**Biaxial strain in the (0001) plane and the mean nearest-neighbour distance of TiSiC2 (P6_3mc)**

The aim is to find the biaxial strain in the (0001) plane for which TiSiC2 (P6_3mc) has a mean nearest-neighbour distance of 1.9249 Å, to within 0.0020 Å. Calculations with PBEsol, carried out in VASP, serve this purpose. Only the settings -1.5, 0, +1.5 and +3 % are accessible to calculation.

An initial calculation at 0 % yields 1.9290 Å.

It is known that stretching a crystal usually moves its atoms apart. As the value at this stage is too high, the search proceeds to -1.5 %, which gives 1.9175 Å. The target of 1.9249 Å is bracketed by the results for -1.5 % and 0 %, which are neighbours among the available settings, and neither is within the tolerance. The setting 0 % comes nearest, with 1.9290 Å, and a straight-line interpolation suggests that the target corresponds to about -0.5 %.